Among 13 films with (11-20) faces that contain germanium, the task is to find one with an ionisation energy of 4.994 eV, within 0.030 eV. Candidates were run with PBE in SIESTA, one by one. Structures were relaxed with PBEsol first, and the properties were then calculated on those fixed structures with a different method.

Previous calculations already provide the band gap for all candidates. They are collected in the table.

| candidate | crystal structure | film | band gap (eV) |
|---|---|---|---|
| Ge(11-20) | P6_3/mmc | 4.0 Å, H-capped | 2.94 |
| SiGeSn(11-20) | P3m1 | 6.2 Å, H-capped | 1.45 |
| Ge3Pb(11-20) | P3m1 | 4.2 Å | 0.46 |
| Si3Ge2C(11-20) | P3m1 | 3.6 Å | 0.53 |
| SiGe(11-20) | R-3m | 3.9 Å, H-capped | 2.21 |
| Si3Ge(11-20) | R3m | 3.9 Å, H-capped | 2.17 |
| Si2GeSn(11-20) | R3m | 6.1 Å, H-capped | 1.49 |
| MgTiAu2Ge2(11-20) | R3m | 4.3 Å | 0.24 |
| Si2GeC(11-20) | P3m1 | 8.6 Å | 0.00 |
| SiGe2Sn(11-20) | R3m | 8.2 Å, H-capped | 1.16 |
| Si4GeC(11-20) | P3m1 | 3.6 Å | 0.53 |
| Si2GeSnC2(11-20) | P3m1 | 5.2 Å | 0.00 |
| Si2Ge3Sn(11-20) | P3m1 | 4.1 Å, H-capped | 2.14 |

Within films with (11-20) faces that contain germanium, the band gap and the ionisation energy have mostly risen together in earlier results: a larger band gap, a higher ionisation energy. That helps decide where to look. Starting with Si2Ge3Sn(11-20), the calculated ionisation energy is 4.907 eV. Since the value is too low, the next candidate should have a larger band gap. That is SiGe(11-20), at 2.21 eV, and it yields 4.978 eV. This crystal meets the target of 4.994 eV and is the one we wanted. The search took two runs.